# Finding a crystal with a set density among crystals of three elements

Our task is to find, among 13 crystals of three elements, a crystal whose density is 6.06 g/cm³, within 0.20 g/cm³. Each candidate is calculated in turn with PBE, using VASP. The table below lists the mean atomic mass of each candidate, which is already known.

```json
[
  {"candidate": "Lu2Ru3Si5", "structure": "Ibam", "mean atomic mass (u)": 79.4},
  {"candidate": "Li7AuO4", "structure": "R-3m", "mean atomic mass (u)": 25.8},
  {"candidate": "ZrSnO4", "structure": "I4_1/amd", "mean atomic mass (u)": 45.7},
  {"candidate": "MnMoN", "structure": "I4_1md", "mean atomic mass (u)": 55.0},
  {"candidate": "Ti3Co2Mo", "structure": "Fmm2", "mean atomic mass (u)": 59.6},
  {"candidate": "ScBiO3", "structure": "R3m", "mean atomic mass (u)": 60.4},
  {"candidate": "Al3As2P", "structure": "I-4m2", "mean atomic mass (u)": 43.6},
  {"candidate": "CaZn3Te4", "structure": "Amm2", "mean atomic mass (u)": 93.3},
  {"candidate": "ZrCo3Si4", "structure": "Pmm2", "mean atomic mass (u)": 47.5},
  {"candidate": "YMnSi", "structure": "P4/nmm", "mean atomic mass (u)": 57.3},
  {"candidate": "PdMoSi", "structure": "half-Heusler", "mean atomic mass (u)": 76.8},
  {"candidate": "ScTiB4", "structure": "Immm", "mean atomic mass (u)": 22.7},
  {"candidate": "AlCu2Pt", "structure": "R-3m", "mean atomic mass (u)": 87.3}
]
```

We let earlier results for crystals of three elements guide the choice. In those, a higher mean atomic mass mostly came with a higher density.

The first candidate is ZrSnO4, and its density comes out as 5.61 g/cm³. Too low, then, and so the next candidate should have a higher mean atomic mass. We take ZrCo3Si4 (47.5 u) and find 6.08 g/cm³. The search is finished, since this crystal comes close enough to 6.06 g/cm³. It took two runs.